We determine at what biaxial strain in the (0001) plane the volume per atom of Ir (hcp) comes to 14.144 Å³ within a tolerance of 0.030 Å³. The calculations are carried out with r2SCAN in GPAW 26.7.0. Runs are available at -2, -1, 0, +1 and +2 % and at no other setting.

The search opens with a run at +2 %, which gives 14.665 Å³.

As the current result is too high and stretching a crystal usually gives it more volume, the search continues on the side this indicates, with 0 %. That run gives 14.306 Å³.

Drawing a straight line through the two most recent results, we estimate that the target is reached near -0.9 %. We therefore run at -1 %, the closest available setting, and obtain 14.140 Å³.

That is close enough to the target, so the search stops at this point, having taken three runs.

For reference, all runs are summarized below in the order in which they were made.

\begin{tabular}{lr}
\hline
strain (\%) & volume per atom (Å³) \\
\hline
2 & 14.665 \\
0 & 14.306 \\
-1 & 14.140 \\
\hline
\end{tabular}